### Which share of As replaced by P brings AlInBiAs (Pmm2) to the wanted density?

At which share of As replaced by P does the density of AlInBiAs (Pmm2) come to 5.53 g/cm³, within 0.01 g/cm³? We run PET-OMat-S calculations in UPET to find out. At present the workflow accepts just the settings 0, 25, 50, 75 and 100 %.

We start at 25 % and get 5.59 g/cm³. Since the value is too high and one point gives no direction, we make a second run at 50 %. It yields 5.52 g/cm³. This is within the tolerance, so the search ends.